Aim: a crystal among 11 films that contain silver with an ionisation energy of 5.8 eV, within 0.1 eV. Method: LDA in VASP, one candidate at a time. All structures used here had first been relaxed with PBEsol.

Before starting, I collect the known band gap of each candidate from earlier calculations in a table.

```
candidate	crystal structure	film	band gap (eV)
LaAgSO(100)	P4/nmm	8.1 Å	1.167
CuAgBrCl(11-20)	P3m1	7.9 Å	1.081
Ag2SnTe3(100)	Imm2	4.6 Å	0.612
CuAgS(100)	Cmcm	7.8 Å	1.451
AgInTe2(11-20)	P3m1	9.1 Å	0.829
ZrInAgTe3(010)	P2_1/m	8.2 Å	0.678
GaAgBrN(11-20)	R3m	10.0 Å	0.660
LiAgCl2(11-20)	R3m	8.0 Å	2.697
ThHfAg2P2O2(100)	–	8 Å, Hf at the surface	0.198
CaAgSb(010)	Pnma	9.1 Å	0.323
Ag2O(111)	Pn-3m	10.9 Å	0.393
```

Guide for the search: among films that contain silver, earlier results show that a larger band gap mostly comes with a higher ionisation energy. I start with LiAgCl2(11-20). Its ionisation energy comes out as 6.8 eV. Since the result exceeds the target, I choose CuAgS(100), with a smaller band gap of 1.451 eV. It yields 5.8 eV. This crystal is the one I was looking for, so the search ends here.